Of 9 crystals that contain tantalum, I want the one whose shear modulus is 54 GPa, within 3 GPa. Calculations with HISS in the unnamed code are done for one candidate at a time.

The mean nearest-neighbour distance of each candidate is known from earlier calculations and is listed below.

```json
[
  {"candidate": "Ta5Nb", "structure": "R-3m", "mean nearest-neighbour distance (Å)": 2.8062},
  {"candidate": "TaPd", "structure": "R-3m", "mean nearest-neighbour distance (Å)": 2.8268},
  {"candidate": "HfTa2SiC4", "structure": "P3m1", "mean nearest-neighbour distance (Å)": 2.0037},
  {"candidate": "TaNb", "structure": "R-3m", "mean nearest-neighbour distance (Å)": 2.8192},
  {"candidate": "TaPd", "structure": "P4/nmm", "mean nearest-neighbour distance (Å)": 2.6792},
  {"candidate": "TaNb5", "structure": "F-43m", "mean nearest-neighbour distance (Å)": 2.8451},
  {"candidate": "TaV3C4", "structure": "Pm-3m", "mean nearest-neighbour distance (Å)": 2.0996},
  {"candidate": "TaW2Mo", "structure": "Heusler", "mean nearest-neighbour distance (Å)": 2.7532},
  {"candidate": "ZrTa2SiC4", "structure": "P3m1", "mean nearest-neighbour distance (Å)": 2.0035}
]
```

For crystals that contain tantalum, those whose mean nearest-neighbour distance is larger have mostly had a shear modulus that is lower, according to earlier results. That guides which candidate comes next.

1. First candidate: ZrTa2SiC4, with a shear modulus of 71 GPa.
2. Above target. The next choice is TaV3C4, with a larger mean nearest-neighbour distance of 2.0996 Å, giving 262 GPa.
3. The result for TaV3C4 moved away from the target, against the rule of thumb, so mean nearest-neighbour distance is not all that matters. The search continues. Since the value is too high, a larger mean nearest-neighbour distance is needed. TaNb5 has 2.8451 Å and gives 53 GPa.

With this, the crystal that meets the target of 54 GPa is found, and the search ends.